Among 10 crystals of space group P6_3mc, the aim was to find one whose static permittivity is 16, give or take 1. Each candidate was calculated in turn with PBE+D3(BJ), using VASP.

Here are the band gaps of the candidates, as known from previous calculations:

| candidate | band gap (eV) |
|---|---|
| MgI2 | 3.4 |
| BiTeF | 1.0 |
| MoTeSe | 0.6 |
| CaI2 | 3.4 |
| SnO2 | 1.6 |
| CdBr2 | 2.8 |
| YTeCl | 1.4 |
| CdCl2 | 3.5 |
| Al2SeS | 1.2 |
| WSeS | 0.8 |

I chose candidates with one trend in mind: in earlier results for crystals of space group P6_3mc, those with a larger band gap tend to have a lower static permittivity.

First up was SnO2, at 9. The value falls short, which calls for a smaller band gap. MoTeSe, with 0.6 eV, gave 18. Fitting a straight line to the last two results gives a band gap of 0.8 eV or so for the target. Among the rest, WSeS is closest at 0.8 eV, and its value came to 13. No luck, I'm sorry to say. The search is done, and whilst the results and the guiding rule suggest a band gap somewhere from 0.6 eV to 0.8 eV, there isn't an untried candidate within those bounds. Of everything tested, MoTeSe came nearest, at 18.